The aim was to identify, among 8 crystals that contain nitrogen, a crystal whose minimum direct gap is 0.6 eV to within 0.1 eV, with each candidate calculated in turn by optB88-vdW in CP2K. Structural relaxation preceded these calculations and was done with rev-vdW-DF2. For every candidate, the mean atomic mass was available beforehand and is given below.

| candidate | mean atomic mass (u) |
|---|---|
| AlBN2 (Pmmn) | 16 |
| InBN2 (Pmmn) | 38 |
| AlBN2 (Pmm2) | 16 |
| AlB3PN3 (Imm2) | 17 |
| InBN2 (Pmm2) | 38 |
| Al3Ga5N8 (Pmm2) | 34 |
| ScBN2 (Pmm2) | 21 |
| BN (P6_3/mmc) | 12 |

For crystals that contain nitrogen, earlier results indicate that the minimum direct gap is mostly smaller where the mean atomic mass is higher. We use this to guide the choice.

The first candidate is Al3Ga5N8, with a calculated minimum direct gap of 1.9 eV. Being too high, this led us to a candidate with a higher mean atomic mass, namely InBN2 (Pmmn) (38 u), for which the calculation gives 0.6 eV. This crystal is therefore the one that was looked for, and the search ends after two runs.